Finding the pressure that gives Ba2LaTaO6 (Pmm2) the wanted volume per atom

The goal is a volume per atom of 16.63 Å³ for Ba2LaTaO6 (Pmm2), within 0.09 Å³. We vary the pressure and calculate each setting with PBEsol in SIESTA. We can run the calculations only at 0, 2, 4 and 8 GPa.

We begin with 0 GPa, which gives 17.72 Å³. The current value is too high. Physics tells us that pressure lowers the volume per atom. On that basis we pick 2 GPa next and get 17.15 Å³. A straight line through the last two points meets the target at roughly 3.8 GPa. At 4 GPa, the nearest setting, we get 16.58 Å³. That is within the tolerance, so no further runs are needed.